We look for the thickness of a hydrogen-capped film with (111) faces that brings the electron affinity of Si (diamond) to 3.509 eV, with a tolerance of 0.020 eV. Each run uses PBE in GPAW 26.7.0. You can run the calculation only at 6.3, 9.5, 12.6 and 15.8 Å.

At 12.6 Å, the first calculation yields 3.776 eV. The value is above the target. A single run gives no direction, so you try 15.8 Å next and get 3.831 eV. Since the result moved away from the target, you go the other way to 9.5 Å. The result is 3.692 eV. Still short of the target, you push on to 6.3 Å. The result is 3.502 eV. That meets the target within the tolerance. The search ends here, after four runs.